Search among single layers for a crystal with a prescribed minimum direct gap

The search concerned 13 single layers. A minimum direct gap of 4.568 eV, with a tolerance of 0.100 eV, was to be found, and the candidates were calculated one at a time at the LAK level with VASP. The table below gives the mean nearest-neighbour distance of each candidate, as obtained in earlier calculations.

| candidate | mean nearest-neighbour distance (Å) |
|---|---|
| BiSbTe2Se | 3.073 |
| AlSe | 2.460 |
| WS2 | 2.425 |
| SrBiO2F | 2.279 |
| GeSb2Te4 | 3.019 |
| AlS | 2.311 |
| ScSbTe2Se | 2.935 |
| BiBr3 | 2.911 |
| SrBiTe2F | 2.820 |
| Bi2TeSeS | 2.944 |
| LiBiCl4 | 2.659 |
| LiBrO4 | 1.695 |
| Ge2SeS3 | 2.441 |

Among single layers, a larger mean nearest-neighbour distance has mostly been found together with a smaller minimum direct gap in earlier results. The choice of the next candidate is guided by this. The calculations began with AlSe, whose minimum direct gap came out as 3.135 eV. Since the last result was too low, a candidate with a smaller mean nearest-neighbour distance was taken. For AlS (2.311 Å), 3.638 eV was obtained. A result below the target was obtained, so SrBiO2F was selected, having a smaller mean nearest-neighbour distance of 2.279 Å. The calculation gave 1.913 eV. Against expectation, the value for SrBiO2F lies further from the target. Evidently the mean nearest-neighbour distance does not determine the outcome alone. The search was continued. A result below the target was obtained, so LiBrO4 was selected, having a smaller mean nearest-neighbour distance of 1.695 Å. The calculation gave 4.606 eV. This crystal meets the tolerance and is recorded as the result of the search, which required four runs.